The question here is which of 11 crystals of space group P6_3/m has a mean nearest-neighbour distance of 2.781 Å, within 0.060 Å, where the mean nearest-neighbour distance is calculated with LDA in VASP 6.6.1 one candidate at a time. For guidance, the table below gives the known mean atomic mass of each candidate.

| candidate | mean atomic mass (u) |
|---|---|
| Sn3N4 | 58.9 |
| Ge3N4 | 39.1 |
| Si3Sb4 | 81.6 |
| LaCl3 | 61.3 |
| La2Si3O9 | 36.1 |
| YH3O3 | 20.0 |
| LaH3O3 | 27.1 |
| KMo3Se3 | 80.6 |
| KMo3Te3 | 101.4 |
| Si3N4 | 20.0 |
| AgW3S3 | 107.9 |

Among crystals of space group P6_3/m, a higher mean atomic mass has mostly gone together with a larger mean nearest-neighbour distance in earlier results. We use this to choose the next candidate.

For La2Si3O9, the first candidate, the calculation yields 1.723 Å. Because the result is too low, we choose KMo3Se3 next, whose mean atomic mass of 80.6 u is higher. Its value is 2.703 Å. A straight line through the last two results puts the target at a mean atomic mass of about 84.1 u. Of the remaining candidates, Si3Sb4 comes nearest with 81.6 u, and it gives 2.610 Å. With Si3Sb4 the value moved the wrong way, so factors other than the mean atomic mass must play a part. The search goes on. Because the result is too low, we choose KMo3Te3 next, whose mean atomic mass of 101.4 u is higher. Its value is 2.821 Å. This crystal therefore fulfils the search, which ends after four runs.